Exercise: setting the density of TiO2 (C2/m) by changing the biaxial strain in the (010) plane

In this exercise, we look for the biaxial strain in the (010) plane at which TiO2 (C2/m) has a density of 3.708 g/cm³, to within 0.009 g/cm³. The calculations use Buckingham in LAMMPS 22 Jul 2025. Keep in mind that runs exist for -1.2, 0, +1.2 and +2.4 % only.

At -1.2 %, the first calculation gives 3.767 g/cm³. So far the value is too high. Since stretching a crystal usually lowers its density, the next run uses 0 %, which gives 3.704 g/cm³. That meets the target of 3.708 g/cm³ within the tolerance, and the search ends.